## A search over the strain along [001] under uniaxial stress for a given density of Ta2NbW2C5 (C2/m)

We wanted to find the strain along [001] under uniaxial stress at which the density of Ta2NbW2C5 (C2/m) came to 13.42 g/cm³, within 0.01 g/cm³, and answered this with r2SCAN calculations in VASP 6.6.1. Runs could be carried out only at -1.5, -0.75, 0, +0.75 and +1.5 %, so the search was restricted to these settings.

A first run was made at 0 %. It gave 13.46 g/cm³. At this stage the value was too high. It is known that stretching a crystal usually lowers its density. The search therefore continued with +1.5 %, and the result was 13.38 g/cm³. From the last two runs, a linear estimate put the target at about +0.75 %. The nearest setting we could use was +0.75 %. It gave 13.42 g/cm³. The value was within the tolerance of the target, which ended the search.